We have 16 crystals that contain lead and want the one whose maximum zone-centre phonon frequency without LO shift is 436.9 cm⁻¹, within 30.0 cm⁻¹. Each candidate gets its own MACE-MPA-0 calculation in MACE, one after another.

From earlier calculations we already know the bulk modulus of each candidate, which is listed here:

```
candidate               bulk modulus (GPa)
TiTa2RuPb4O12 (I4/mmm)                 169
Au4PbBi (F-43m)                         81
SnPb2SeS2 (P3m1)                        44
Zr4ZnPbC2 (P-6m2)                      109
BaPbSO6 (F-43m)                         32
CuPbTe2 (P4/mmm)                        44
SrPbO2 (P-3m1)                          77
HfTiPb2O6 (Imm2)                       116
Ru3PbO8 (C2/m)                         166
Si5PbC6 (P3m1)                         205
HfRuPb2O6 (Fm-3m)                      165
Ge4SnPb3 (P-43m)                        32
MgPbTeSe (R3m)                          42
La2TiPbO6 (R-3)                         97
Ba3Hf2PbO9 (P4/mmm)                    134
RuSnPb2O6 (C2/m)                       136
```

Among earlier results for crystals that contain lead, those with a higher bulk modulus mostly have a higher maximum zone-centre phonon frequency without LO shift, so that is what guides the choice here.

Beginning with RuSnPb2O6, we get a maximum zone-centre phonon frequency without LO shift of 602.0 cm⁻¹. The value lies above the target. A crystal with a lower bulk modulus should help, so La2TiPbO6 (97 GPa) is next, giving 611.4 cm⁻¹. For La2TiPbO6 the rule of thumb fails, and the result drifts away from the target. So the bulk modulus isn't everything, and we carry on. We're above the target, so we pick CuPbTe2, whose bulk modulus of 44 GPa is lower. That gives 119.7 cm⁻¹. Drawing a straight line through the last two points, the target should sit near a bulk modulus of 78 GPa. The closest remaining candidate is SrPbO2, at 77 GPa, which gives 432.3 cm⁻¹. That matches the target of 436.9 cm⁻¹, so this is the crystal the search was after.